In this exercise, the strain along [110] under uniaxial stress is varied until the uniaxial stress of FeCoNi5Pt (P4/mmm) lies within 0.60 GPa of 4.87 GPa. The uniaxial stress is calculated with PET-OMat-S in UPET. Runs can only be set up at the following settings: -2.4, -1.2, +1.2 and +2.4 %.

The search begins at +1.2 %, which gives 2.75 GPa. So far the result is too low, and it is known that more stretching needs more tensile stress. The search therefore continues with +2.4 % and obtains 5.03 GPa. The target of 4.87 GPa is now met within the tolerance, and the search is complete. Between the runs, an interpolation puts the exact value of 4.87 GPa at about +2.32 %.